The volume per atom of Ni2Ge (P6_3/mmc) should come to 11.393 Å³, within 0.030 Å³. I search over the biaxial strain in the (0001) plane, with WC in SIESTA. I can only run the calculation at -2, -1, 0, +1 and +2 %.

The first run, at 0 %, gives 11.552 Å³. So far the result is too high. I know that stretching a crystal usually gives it more volume. That points to -2 %, and there I got 11.268 Å³. The last two points, joined by a straight line, put the target near -1.1 %. Closest available: -1 %. It gives 11.411 Å³. That is within the tolerance, so I stop here.